At which pressure does Al2BN3 (P3m1) have a band gap of 5.074 eV, within 0.004 eV? To be answered by r2SCAN calculations in GPAW 26.7.0. Runs are available only at 0, 2, 4, 6 and 8 GPa.

Initial setting 4 GPa, result 5.082 eV. High by more than the tolerance. Second point at 8 GPa: 5.119 eV. Reverse direction, to 2 GPa: 5.060 eV. Search ends without a match. The target, 5.074 eV, falls between the results for the adjacent settings 2 GPa and 4 GPa, and both miss the tolerance. 4 GPa comes closest with 5.082 eV. A straight line between them crosses the target near 3.3 GPa.